## Pressure needed to reach a target density in Cu2O (Pn-3m)

We look for the pressure at which the density of Cu2O (Pn-3m) equals 6.257 g/cm³, allowing a tolerance of 0.030 g/cm³. The answer comes from calculations with PET-OMat-S+D3(BJ) in UPET. The data set covers the settings 0, 4, 8, 12 and 16 GPa and no others.

We begin at 12 GPa, where the calculation gives 6.781 g/cm³. Because pressure raises the density, a result that is too high tells us which side to search on. The next run uses 4 GPa and gives 6.447 g/cm³. A linear estimate from the last two results puts the target near -0.6 GPa. We run the closest available setting, 0 GPa, and obtain 6.258 g/cm³. The value is within the tolerance, which completes the search after three runs.

The complete set of runs described here is given in the table that follows, in chronological order.

| pressure (GPa) | density (g/cm³) |
|---|---|
| 12 | 6.781 |
| 4 | 6.447 |
| 0 | 6.258 |